The task was to find which of 8 films that contain tin had an ionisation energy of 4.7 eV, within 0.1 eV. The ionisation energy was calculated with r2SCAN in VASP for one candidate at a time. Before these calculations, the structures were relaxed with PBE.

Earlier calculations had given the band gap for every candidate. The values were as follows.

| candidate | crystal structure | film | band gap (eV) |
|---|---|---|---|
| Ge2SnTeSe2(11-20) | P3m1 | 4.2 Å | 1.23 |
| Si2GeSnC2(100) | I-4m2 | 3.5 Å | 0.28 |
| SnSe2(001) | Fd-3m | 5.5 Å | 0.86 |
| PtSnSe4(110) | Imma | 10.9 Å | 0.50 |
| Zr2SiSnO8(100) | I-4m2 | 10.2 Å | 3.07 |
| GeSnSe2(11-20) | R3m | 8.2 Å | 1.06 |
| ZnSnSb2(110) | I-42d | 9.0 Å | 0.25 |
| Cs2SnCl6(100) | Fm-3m | 11.4 Å | 3.09 |

We used a trend seen in earlier results for films that contain tin: a larger band gap mostly went with a higher ionisation energy. First, Cs2SnCl6(100) was calculated, giving an ionisation energy of 7.5 eV. That was too high, so a crystal with a smaller band gap came next: PtSnSe4(110), whose band gap was 0.50 eV. It gave 5.8 eV. Since the value was too high, the next candidate had a smaller band gap. This was ZnSnSb2(110), with a band gap of 0.25 eV, and it gave 4.7 eV. This was the crystal in question, found after three runs.